The task is to find, among 14 crystals that contain zinc, one whose maximum zone-centre phonon frequency without LO shift equals 131.05 cm⁻¹ within 20.00 cm⁻¹. Calculations with PBEsol in VASP are done one candidate at a time. The mean nearest-neighbour distance of each candidate is known from earlier calculations. The values are listed below.

| candidate | mean nearest-neighbour distance (Å) |
|---|---|
| ZnSnBi2 (R3m) | 2.77 |
| SrZn2N2 (P-3m1) | 2.22 |
| ZrZnO3 (R3c) | 2.01 |
| Lu2ZnS4 (spinel) | 2.44 |
| ZnGaNi2 (P4/mmm) | 2.47 |
| Zn5Te2Se2S (R3m) | 2.46 |
| SrZn5 (P6/mmm) | 2.70 |
| ZnSnBi2O6 (R3) | 2.09 |
| Mg4ZnCdAs4 (Pm) | 2.63 |
| ZnS (R3m) | 2.32 |
| MgZnCd3Te5 (R3m) | 2.75 |
| LaZn (CsCl type) | 3.19 |
| Zn3CdO4 (Cm) | 2.00 |
| CaZn2SeS2 (P3m1) | 2.39 |

Earlier results suggest a rule that holds for crystals that contain zinc. Where the mean nearest-neighbour distance is larger, the maximum zone-centre phonon frequency without LO shift is mostly lower. We follow this rule in choosing candidates. First, ZnSnBi2 is calculated. Its maximum zone-centre phonon frequency without LO shift is 182.72 cm⁻¹. The value is too high. A larger mean nearest-neighbour distance is called for, so LaZn comes next (3.19 Å). The result is 123.12 cm⁻¹. With this result the target is met. The search ends here.